**TiNbSi2 (Immm): finding the right strain along [010] under uniaxial stress for a target Fermi velocity**

What strain along [010] under uniaxial stress puts the Fermi velocity of TiNbSi2 (Immm) at 5.22 ×10⁵ m/s? Within 0.02 ×10⁵ m/s is good enough. We try settings one by one with PBEsol in the unnamed plane-wave code. The choices are -3.6, -2.4, -1.2 and 0 %. Those are the only settings we can run.

We start at 0 %. That gives 5.25 ×10⁵ m/s. Too high at the extreme setting. So we can drop that end and look only the other way. -1.2 % is next. The result is 5.16 ×10⁵ m/s. So the search ends without a match. The target is 5.22 ×10⁵ m/s. It sits between -1.2 % and 0 %. There is no setting between those two. The best we have is 0 %, which gives 5.25 ×10⁵ m/s. A linear estimate puts the target at about -0.4 %.